At what biaxial strain in the (0001) plane does the mean nearest-neighbour distance of CdS (wurtzite) come to 2.5126 Å, within 0.0007 Å? Calculations with Stillinger-Weber in LAMMPS answer this. Results are available solely for -0.8, 0, +0.8 and +1.6 %.

Run one, at 0 %, gives 2.5266 Å. It is known that stretching a crystal usually moves its atoms apart. As the value obtained so far is too high, -0.8 % is chosen next and yields 2.5130 Å. The target of 2.5126 Å is thus met within the tolerance.